**Screening bromine-doped crystals for a given change in volume per atom**

The aim here is to find, among 12 bromine-doped crystals, one with a change in volume per atom of 5.165 % to within 0.200 %. Each candidate is calculated in turn using PBEsol in the unnamed plane-wave code. The distance to the site's neighbours of every candidate is already known from earlier calculations. The table below collects these values.

```
candidate,crystal structure,defect,mean distance to neighbours (Å)
ZnAg2SnS4,Pmn2_1,"Br-doped, cell of 32 atoms",2.7717
In2S3,R-3c,"Br-doped, cell of 30 atoms",2.9351
Mg2Cd3Te3Se2,Cm,"Br-doped, cell of 30 atoms",2.8736
TiO2,P4_2/mnm,"Br-doped, cell of 48 atoms",2.4250
Y2TaNbO8,C2,"Br-doped, cell of 24 atoms",2.6029
AlWO4,C2/m,"Br-doped, cell of 36 atoms",2.3499
GaAs,wurtzite,"Br-doped, cell of 48 atoms",2.7657
Cu2GeS3,Imm2,"Br-doped, cell of 30 atoms",2.6466
CaO,rock salt,"Br-doped, cell of 32 atoms",2.6419
Cu3AsSe4,I-42m,"Br-doped, cell of 32 atoms",2.6073
ZnCd5Se2S4,Cm,"Br-doped, cell of 24 atoms",2.8181
HfGeSe,P4/nmm,"Br-doped, cell of 48 atoms",2.8622
```

Looking at earlier results for bromine-doped crystals, a larger distance to the site's neighbours usually comes with a smaller change in volume per atom. The search makes use of this.

Our first calculation, for Br-doped ZnCd5Se2S4, yields 3.428 %.

With the result below the target, we try Br-doped Cu2GeS3, whose distance to the site's neighbours of 2.6466 Å is smaller. Its result is 2.376 %.

Here the trend fails: Br-doped Cu2GeS3 lands further from the target, so factors other than the distance to the site's neighbours must play a part. The search goes on. Since the result is below the target, the next candidate should have a smaller distance to the site's neighbours. We pick Br-doped TiO2 (2.4250 Å), which gives 3.919 %.

Too low, so a smaller distance to the site's neighbours is called for. The next choice is Br-doped AlWO4, at 2.3499 Å, and it yields 5.044 %.

This crystal fits the target of 5.165 %, which ends the search.